We search 11 crystals with the Heusler structure that contain germanium for one with a minimum optical phonon frequency of 158.57 cm⁻¹ to within 3.00 cm⁻¹, computing each candidate in turn with PBEsol in Quantum ESPRESSO. Below, each candidate is given with its mean nearest-neighbour distance from prior calculations.

<table>
<tr><th>candidate</th><th>mean nearest-neighbour distance (Å)</th></tr>
<tr><td>Ru2SiGe</td><td>2.5581</td></tr>
<tr><td>Ir2SiGe</td><td>2.6150</td></tr>
<tr><td>Co2NiGe</td><td>2.4211</td></tr>
<tr><td>LiCu2Ge</td><td>2.5093</td></tr>
<tr><td>IrWGe2</td><td>2.6560</td></tr>
<tr><td>PtWGe2</td><td>2.6833</td></tr>
<tr><td>MnRh2Ge</td><td>2.5961</td></tr>
<tr><td>Ni2AgGe</td><td>2.5458</td></tr>
<tr><td>LiPd2Ge</td><td>2.5924</td></tr>
<tr><td>LiNi2Ge</td><td>2.4236</td></tr>
<tr><td>LiAg2Ge</td><td>2.7284</td></tr>
</table>

Guided by earlier results for crystals with the Heusler structure that contain germanium, in which the minimum optical phonon frequency is mostly lower where the mean nearest-neighbour distance is larger, the search proceeds accordingly.

First, IrWGe2 is calculated, yielding 117.23 cm⁻¹.

The result falls short of the target. We turn to Ni2AgGe, whose mean nearest-neighbour distance is smaller at 2.5458 Å, and obtain 158.47 cm⁻¹.

This is the crystal sought, and the search ends after two runs.